The density of InN (wurtzite) as a function of biaxial strain in the (10-10) plane

Using PBEsol in VASP, we search for the biaxial strain in the (10-10) plane that gives InN (wurtzite) a density of 6.824 g/cm³, within a tolerance of 0.010 g/cm³. Only the settings 0, +1, +2 and +3 % can actually be computed here.

At 0 %, the first result is 6.901 g/cm³.

The current value is too high. From physics, stretching a crystal usually lowers its density, so the search moves on to +2 %. The result is 6.752 g/cm³.

A straight line through the last two runs reaches the target at about +1.0 %. The nearest available setting is +1 %, and it gives 6.827 g/cm³.

That meets the target, so we stop after three runs.